Problem: 9 crystals of space group R3m are candidates for an elastic constant C13 of 49 GPa, within 2 GPa. We calculate them one by one with MACE-MPA-0 in MACE.

From earlier calculations, the candidates have the following values of mean nearest-neighbour distance.

| candidate | mean nearest-neighbour distance (Å) |
|---|---|
| Al3Ga2As3P2 | 2.4257 |
| TiCoSi2Ge2 | 2.4013 |
| Al2In3Sb4P | 2.6583 |
| Zr4NiPt3Ge4 | 2.6144 |
| HfGe2Sn | 2.6438 |
| NiCu3Ag2Sn2 | 2.6518 |
| CaSiGe | 2.6723 |
| Cu2Ag3AuSn2 | 2.8367 |
| FeCoNi2 | 2.4227 |

For crystals of space group R3m, earlier results show that those with a larger mean nearest-neighbour distance mostly have a lower elastic constant C13, so the choice follows mean nearest-neighbour distance.

Candidate 1 is CaSiGe, which gives 33 GPa.

Since the value is too low, Zr4NiPt3Ge4 follows, its mean nearest-neighbour distance being smaller at 2.6144 Å. It yields 116 GPa.

Linear estimate from the last two results: a mean nearest-neighbour distance of about 2.6611 Å. The closest remaining candidate is Al2In3Sb4P, at 2.6583 Å. It gives 28 GPa.

Too low, so the next pick has a smaller mean nearest-neighbour distance: HfGe2Sn, 2.6438 Å, giving 50 GPa.

This is the crystal sought, found after four runs.